## Dependence of the lattice parameter c of MgGeO3 (R32) on pressure

This search addresses the pressure at which MgGeO3 (R32) attains a lattice parameter c of 13.32 Å (tolerance 0.01 Å), using Quantum ESPRESSO at the PBE level. Runs could be performed at 0, 2, 4 and 8 GPa only.

At 2 GPa, a value of 13.47 Å is obtained. 4 GPa was tried next, because the value so far was too high and pressure usually shortens the lattice parameters. It gave 13.42 Å. Linear estimation based on the last two runs gives a setting of about 8.0 GPa. The run at 8 GPa, the closest available, results in 13.33 Å. This result is within the tolerance, so the search was concluded.